## Finding the pressure that gives V2O3 (R-3m) a chosen volume per atom

The aim is to find the pressure at which V2O3 (R-3m) has a volume per atom of 16.71 Å³, to within 0.20 Å³. Each trial setting is calculated with PET-OMAD-S using UPET. Runs are available at 0, 2, 4 and 8 GPa and at no other settings.

We begin at 0 GPa and obtain 18.04 Å³. The value obtained so far is too high. Since pressure lowers the volume per atom, the next run uses 2 GPa, which gives 17.23 Å³.

Drawing a straight line through the last two points puts the target near 3.3 GPa. We run the closest available setting, 4 GPa, and obtain 16.40 Å³. No setting reaches the target of 16.71 Å³. It lies between the results for the neighbouring settings 2 GPa and 4 GPa, but neither is within the tolerance. The closest is 4 GPa, with 16.40 Å³. A straight line between the two results would reach the target at about 3.3 GPa.